Search for a specified minimum direct gap in crystals of three elements

The aim is to find, among 9 crystals of three elements, one whose minimum direct gap equals 0.50 eV within 0.08 eV. Candidates are calculated one at a time with PBEsol+D3(BJ), using GPAW. All structures used here were relaxed beforehand with r2SCAN.

Below, each candidate is listed with its known mean atomic mass.

\begin{tabular}{lrr}
\hline
candidate & structure & mean atomic mass (u) \\
\hline
Tl3Cu5O4 & C2 & 82.9 \\
AlAgS2 & P-4m2 & 49.7 \\
AlAgSe2 & P-4m2 & 73.2 \\
AlAgTe2 & P-4m2 & 97.5 \\
Ga4AsP3 & P-43m & 55.8 \\
Na3LiO2 & Pn-3m & 18.0 \\
MgBe2P2 & P-3m1 & 20.9 \\
Cu5Ag3O4 & C2 & 58.8 \\
Si6GeC5 & P31m & 25.1 \\
\hline
\end{tabular}

Earlier results for crystals of three elements link a higher mean atomic mass to a smaller minimum direct gap in most cases, and the candidates are chosen accordingly. We start with AlAgS2, which gives 1.44 eV. This is above the target, so a crystal with a higher mean atomic mass is next: Tl3Cu5O4, with 82.9 u. It gives 0.88 eV. Being above the target, the result calls for a higher mean atomic mass. The next candidate, AlAgTe2 at 97.5 u, gives 0.53 eV. This crystal is therefore the one sought, found after three runs.